Our aim was to find a candidate among 11 crystals of space group C2/m that contain copper with a mean nearest-neighbour distance within 0.007 Å of 2.414 Å. The calculations were done one crystal at a time in SIESTA with PBEsol. To guide the search, the table shows the known mean atomic mass of each candidate.

```json
[
  {"candidate": "RbCu3S2", "mean atomic mass (u)": 57},
  {"candidate": "KCu3S2", "mean atomic mass (u)": 49},
  {"candidate": "Al6Cu2Rh", "mean atomic mass (u)": 44},
  {"candidate": "Al5Ni3Cu2", "mean atomic mass (u)": 44},
  {"candidate": "ScInCu2O4", "mean atomic mass (u)": 44},
  {"candidate": "NiCu2", "mean atomic mass (u)": 62},
  {"candidate": "NaCu3S2", "mean atomic mass (u)": 46},
  {"candidate": "Ni2Cu3", "mean atomic mass (u)": 62},
  {"candidate": "Cu3Au4PdSn4", "mean atomic mass (u)": 130},
  {"candidate": "Cu3Pt", "mean atomic mass (u)": 96},
  {"candidate": "CoCu5", "mean atomic mass (u)": 63}
]
```

Previous results for crystals of space group C2/m that contain copper suggest that the mean atomic mass and the mean nearest-neighbour distance tend to rise together: a higher mean atomic mass mostly means a larger mean nearest-neighbour distance. We let this guide our choice.

The first candidate is CoCu5, and its mean nearest-neighbour distance comes out as 2.492 Å.

The result is too high. KCu3S2, with a mean atomic mass of 49 u, is a candidate with a lower mean atomic mass, and it gives 2.418 Å.

That is close enough, so this is the one.